**Search over the biaxial strain in the plane normal to [111] for a specified pressure in AlN (zinc blende)**

For AlN (zinc blende), we look for the biaxial strain in the plane normal to [111] giving a pressure of 8.6 GPa, accepting results within 0.6 GPa. The calculations use PBE in the unnamed code. No intermediate settings are available, as runs are limited to -2.5, -2.08, -1.67, -1.25, -0.83, -0.42, +0.42, +0.83, +1.25, +1.67, +2.08 and +2.5 %.

A first calculation at -2.08 % returns 7.2 GPa.

At this point the result is too low. It is known that stretching a crystal lowers the pressure in it, so the search moves to -2.5 %, obtaining 8.8 GPa.

As this falls within the tolerance, the search is complete after two runs.